The task is to find the strain along [010] under uniaxial stress at which ZrTiSi4 (Amm2) has a uniaxial stress of -1.00 GPa, to within 0.20 GPa. The uniaxial stress is calculated with PBEsol in CP2K. Only the settings -1, -0.5, +0.5 and +1 % are available for the runs, so the answer has to be one of these.

The search begins with a run at -1 %, which gives -2.14 GPa. The value so far is too low. Since more stretching needs more tensile stress, the next setting to try is +0.5 %, which gives 1.06 GPa. From a straight line through the two latest points, the target should be near -0.47 %. At -0.5 %, the nearest possible setting, we get -1.06 GPa. This meets the target of -1.00 GPa within the tolerance, and the search ends.

Here are all the runs in the sequence in which they were done.

```
strain (%)	uniaxial stress (GPa)
-1	-2.14
0.5	1.06
-0.5	-1.06
```